## A target density of states near the Fermi level for BaZrTe6 (Amm2): search over the biaxial strain in the (001) plane

The density of states near the Fermi level of BaZrTe6 (Amm2) is to be brought to 0.364 states/eV per atom, within 0.008 states/eV per atom. The required biaxial strain in the (001) plane is found by runs with PBE, done in CP2K. For the structures, an earlier relaxation with PBE+D3(BJ) was used. The runs are limited to -3, -1.5, 0, +1.5 and +3 %.

At +1.5 %, a first value of 0.444 states/eV per atom is obtained. The value is too high. Which way to go cannot be told from one run. A second run at +3 % gives 0.494 states/eV per atom.

The target is placed at about -0.9 % by a straight line through the last two runs. The run at -1.5 %, the nearest setting, gives 0.364 states/eV per atom. The tolerance is met, so no further runs are needed.

A summary of every run is given in the following table, in the order of calculation.

| strain (%) | DOS within 0.2 eV of the Fermi level (states/eV per atom) |
|---|---|
| 1.5 | 0.444 |
| 3 | 0.494 |
| -1.5 | 0.364 |